The question is which of 9 films with (010) faces that contain selenium has an ionisation energy of 5.629 eV within 0.040 eV. To answer it, we calculate the ionisation energy with PBEsol in Quantum ESPRESSO, taking the candidates one by one.

Before starting, we list the mean nearest-neighbour distance of each candidate, which is known from earlier calculations.

| candidate | crystal structure | film | mean nearest-neighbour distance (Å) |
|---|---|---|---|
| ZnCd3Se4(010) | Cm | 4.2 Å | 2.4690 |
| Cd3Te2Se(010) | Imm2 | 20.2 Å | 2.6893 |
| Pb6Te3Se2S(010) | C2/m | 19.9 Å | 2.9757 |
| SiSnSeO3(010) | – | 9 Å, Se at the surface | 1.8812 |
| Zn2Cd2TeSe3(010) | Cm | 6.3 Å | 2.4851 |
| ZnCd2SeS2(010) | Imm2 | 12.2 Å | 2.3942 |
| Sc2GeTe2Se2(010) | Imm2 | 8.5 Å | 2.6588 |
| Zn3SeS2(010) | Imm2 | 11.6 Å | 2.3018 |
| Sb4Te3Se3(010) | C2/m | 6.2 Å | 2.7481 |

Our choice is guided by earlier results for films with (010) faces that contain selenium, in which a larger mean nearest-neighbour distance mostly went along with a lower ionisation energy.

Beginning with ZnCd2SeS2(010), we find an ionisation energy of 5.717 eV.

This is too high, so a crystal with a larger mean nearest-neighbour distance is chosen next: ZnCd3Se4(010), with a mean nearest-neighbour distance of 2.4690 Å. It gives 5.924 eV.

The rule of thumb fails for ZnCd3Se4(010), whose result lies further from the target, and this reminds us that the mean nearest-neighbour distance is not the only influence. We carry on with the search. Since the result is too high, Sc2GeTe2Se2(010) comes next. Its mean nearest-neighbour distance of 2.6588 Å is larger. The calculation gives 4.771 eV.

A straight line through the last two results puts the target at a mean nearest-neighbour distance of about 2.5176 Å. Of the crystals left, Zn2Cd2TeSe3(010) comes nearest, with 2.4851 Å, and it gives 5.617 eV.

The result lies close enough to the target of 5.629 eV, and this crystal is therefore the one sought.